Target: formation energy of −1.582 eV/atom, tolerance 0.100 eV/atom, among 13 crystals of space group P4/mmm. Formation energy is computed per candidate, using PBE in SIESTA. Mean atomic mass, already available, per candidate:

| candidate | mean atomic mass (u) |
|---|---|
| Al2RhMo | 63.2 |
| Ta3NbC4 | 85.5 |
| MnFe4Co2Pt | 73.9 |
| Na4Cd2CS2 | 43.7 |
| KScZr2O6 | 36.2 |
| NbAlCo2 | 59.4 |
| PdRuMo2 | 99.8 |
| RbVO2 | 42.1 |
| Sr2Fe2O5 | 40.8 |
| SrFe2SnO6 | 41.4 |
| BaZr3O6 | 50.7 |
| Sr2MnCrO6 | 37.8 |
| Fe3Co2 | 57.1 |

For crystals of space group P4/mmm, a higher mean atomic mass has mostly gone with a higher formation energy in earlier results. That trend steers the selection. First candidate: Al2RhMo. Formation energy: −0.489 eV/atom. Result too high. Next candidate Na4Cd2CS2, mean atomic mass 43.7 u, lower than before. Result −0.122 eV/atom. Na4Cd2CS2 goes the wrong way. Mean atomic mass alone does not decide the outcome. Result too high. Next candidate KScZr2O6, mean atomic mass 36.2 u, lower than before. Result −3.026 eV/atom. A straight line through the last two results puts the target at a mean atomic mass of about 39.9 u. Closest remaining: Sr2Fe2O5 (40.8 u), giving −2.175 eV/atom. From a linear estimate, the target lies at a mean atomic mass of about 44.0 u. RbVO2 has 42.1 u and yields −0.679 eV/atom. The result is above target, so SrFe2SnO6, with a lower mean atomic mass of 41.4 u, is next. It gives −1.641 eV/atom. Search closed. SrFe2SnO6 reaches −1.641 eV/atom against a target of −1.582 eV/atom.